## Dependence of the maximum zone-centre vibration frequency of C (diamond) on share of C replaced by Si

This entry determines the share of C replaced by Si at which the maximum zone-centre vibration frequency of C (diamond) reaches 814.83 cm⁻¹, within 40.00 cm⁻¹, using PBE calculations in GPAW. Calculations are available only at the following settings: 0, 25, 50, 87.5 and 100 %.

The first run, at 25 %, gives 1039.45 cm⁻¹. The result exceeds the target. To find the direction, a second run follows at 87.5 % and yields 574.18 cm⁻¹. Drawing a straight line through the two latest results puts the target near 55 %. At 50 %, the nearest setting, the result is 804.87 cm⁻¹. The search is complete after three runs, since the result lies within the tolerance.